Here we search 8 films with (100) faces for one whose electron affinity comes to 3.90 eV within 0.03 eV. Calculations with PBE+D3 in VASP are run for one candidate at a time. Before these calculations, the structures had been relaxed with another method, r2SCAN. For each candidate, the band gap is known from previous calculations. These values are collected here.

```
candidate        crystal structure    film  band gap (eV)
AlIn2SbAs2(100)               Imm2   8.7 Å          0.951
KAg2AsO4(100)                I-42m  14.7 Å          0.517
KAgSb2S4(100)                   C2   6.8 Å          1.685
MgCdHg3S5(100)                Imm2   8.3 Å          1.165
Al4GaSb5(100)                 Imm2   8.7 Å          0.754
GaB2As3(100)                  Imm2   3.6 Å          1.358
Al2GaSbAs2(100)              I-4m2   8.4 Å          0.816
ZnCd2Se2S(100)               I-4m2  10.5 Å          1.413
```

Among films with (100) faces, earlier results show that the electron affinity is mostly smaller when the band gap is larger. This guided which candidate we tried. The calculation for KAg2AsO4(100), the first candidate, gives 4.72 eV. That is too high. The next candidate should have a larger band gap, so we choose GaB2As3(100), with 1.358 eV, and obtain 3.89 eV. This crystal fulfils the target of 3.90 eV. It is the one we were looking for, found after two runs.